## Finding the pressure at which AlGaIn2N4 (P3m1) reaches a target band gap

This section determines which pressure brings the band gap of AlGaIn2N4 (P3m1) to 0.76 eV within 0.01 eV, using LDA in FLEUR. The structures were taken from an earlier relaxation with PBE. Calculations are available only at 0, 3, 6, 9 and 12 GPa.

At 0 GPa, the starting point, the value is 0.53 eV. A value that is too low at the extreme setting of the range leaves only one direction open. The search continued with 6 GPa and obtained 0.66 eV.

From a linear estimate through the last two points, the target lies at about 10.6 GPa. The next run therefore uses 12 GPa and gives 0.76 eV. The result is close enough to 0.76 eV to lie within the tolerance, so the search stops here.